The target is a substitution energy of 3.8 eV, with a tolerance of 0.3 eV, among 12 lead-doped crystals. Each candidate is calculated in turn with MACE-MPA-0 in MACE 0.3.16. Listed below is the distance to the site's neighbours of the candidates, as found in earlier calculations.

| candidate | crystal structure | defect | mean distance to neighbours (Å) |
|---|---|---|---|
| CdAs2 | I4_122 | Pb-doped, cell of 24 atoms | 2.9263 |
| ZrHfTi2N4 | P2/m | Pb-doped, cell of 32 atoms | 2.4052 |
| SiSn | P3m1 | Pb-doped, cell of 24 atoms | 2.8468 |
| TiAl | P4/mmm | Pb-doped, cell of 32 atoms | 2.9235 |
| Sc2CdS4 | I-4 | Pb-doped, cell of 35 atoms | 2.7602 |
| TaNb3P4 | C2 | Pb-doped, cell of 32 atoms | 2.7037 |
| NaSn2 | C2/m | Pb-doped, cell of 24 atoms | 3.0496 |
| AlAgTe2 | P3m1 | Pb-doped, cell of 36 atoms | 3.0852 |
| WSi2 | I4/mmm | Pb-doped, cell of 48 atoms | 2.7998 |
| Ta2VC3 | Immm | Pb-doped, cell of 30 atoms | 2.3211 |
| KNa2BN2 | I4/mmm | Pb-doped, cell of 30 atoms | 2.7657 |
| Ti | P6/mmm | Pb-doped, cell of 36 atoms | 3.0268 |

Earlier results for lead-doped crystals show that those with a larger distance to the site's neighbours mostly have a lower substitution energy. This guides the choice of candidates.

The first candidate is Pb-doped SiSn, and its substitution energy comes out as 0.6 eV. The result falls short of the target. Moving to a smaller distance to the site's neighbours, the next candidate is Pb-doped TaNb3P4 (2.7037 Å), which gives 4.2 eV. By a linear estimate from the last two results, the target corresponds to a distance to the site's neighbours of about 2.7196 Å. Among those left, Pb-doped Sc2CdS4 is nearest with 2.7602 Å. It gives 3.7 eV. This is the crystal that was looked for, so the search ends here.